Search among 12 crystals that contain indium for a band gap of 1.8 eV, tolerance 0.1 eV. Each candidate run separately with HSEsol in VASP 6.6.1. Relaxation was done separately, with PBE.

Mean atomic mass is already known for every candidate. Listed below.

| candidate | mean atomic mass (u) |
|---|---|
| InAg7O4 (P2/m) | 78 |
| ScInO3 (R32) | 42 |
| Al2GaInP4 (P-4m2) | 45 |
| In3BN4 (P3m1) | 51 |
| Al2InAsP2 (P3m1) | 51 |
| AlGaIn4As6 (Cm) | 84 |
| AlGa2InAs4 (R3m) | 73 |
| YAlInN3 (P3m1) | 45 |
| GaInCu2O4 (P-3m1) | 47 |
| ScInN2 (P4/mmm) | 47 |
| AlGaIn4As2P4 (Cm) | 69 |
| Y2ScInN4 (I-4m2) | 49 |

Among crystals that contain indium, earlier results link a higher mean atomic mass to a smaller band gap in most cases. The choice follows this.

Began with AlGaIn4As6, which gives 0.4 eV.

Too low a result points to a lower mean atomic mass, and AlGaIn4As2P4, at 69 u, is calculated next, yielding 1.1 eV.

This is below the target, so a crystal with a lower mean atomic mass is next: In3BN4, with 51 u. It gives 1.0 eV.

Result for In3BN4 went the wrong way. Mean atomic mass alone does not decide it. Continuing. Under target, so lower mean atomic mass next. Candidate ScInO3, mean atomic mass 42 u. Result: 4.2 eV.

Linear estimate for mean atomic mass: 49 u. Y2ScInN4 is closest among those left, with 49 u. Value 1.7 eV.

This is the crystal we were looking for. The search ends.